## Search over thickness of a film with (001) faces for a chosen mean nearest-neighbour distance of HfO2 (P2_1/c)

At which thickness of a film with (001) faces does the mean nearest-neighbour distance of HfO2 (P2_1/c) come to 1.9856 Å, within 0.0020 Å? This was determined from r2SCAN calculations in the unnamed code. Only a fixed set of settings can be used for the runs, namely 5.3, 7.9, 10.6 and 13.2 Å.

The first run, at 5.3 Å, gives 1.9766 Å. A result that is too low at the edge of the range leaves only one direction open. Accordingly, 7.9 Å was chosen next, giving 1.9869 Å. The target of 1.9856 Å is thus met within tolerance, and the search stops here.